### Search among crystals that contain boron for a target formation energy

Among 16 crystals that contain boron, a crystal with a formation energy of −0.839 eV/atom, within 0.100 eV/atom, is sought. Each formation energy comes from a PBEsol calculation in Quantum ESPRESSO, done one candidate after another.

Each candidate's mean atomic mass is known beforehand and shown in the table below.

| candidate | structure | mean atomic mass (u) |
|---|---|---|
| GaBSbP | Pmm2 | 58.3 |
| Ga2InBP4 | Pm | 48.6 |
| CoCuBC | Amm2 | 36.3 |
| AlB2BiO6 | C2 | 35.4 |
| Ga2InB2P5 | I-4m2 | 43.1 |
| B7PN6 | I-4m2 | 13.6 |
| GaBAsN | P3m1 | 42.4 |
| GaBP2 | Pmc2_1 | 35.6 |
| LaYB6C6 | R3m | 26.1 |
| B7SbN6 | I-4m2 | 20.1 |
| Ga3InB2As6 | P3m1 | 66.3 |
| LiAuSi2B2 | P-3m1 | 46.9 |
| Ba2ZnB2O6 | R-3m | 41.6 |
| InBSb2 | R3m | 92.3 |
| Sc2BN3 | Immm | 23.8 |
| LaNiBN | P4/nmm | 55.6 |

In earlier results for crystals that contain boron, crystals with a higher mean atomic mass mostly show a higher formation energy, and the candidates are chosen accordingly.

First, GaBSbP is calculated, giving 0.109 eV/atom.

Too high. Next comes CoCuBC, whose mean atomic mass is lower at 36.3 u, and it gives 0.341 eV/atom.

CoCuBC moved the result away from the target. Mean atomic mass is evidently not the only factor, and the search continues. Since the result is too high, B7PN6 is chosen for its lower mean atomic mass (13.6 u). It gives −1.005 eV/atom.

Using a straight line through the last two results, the target mean atomic mass is about 16.4 u. Among the remaining candidates B7SbN6 is closest, at 20.1 u, and yields −0.799 eV/atom.

With the target of −0.839 eV/atom met within the tolerance, this crystal is the one that was looked for.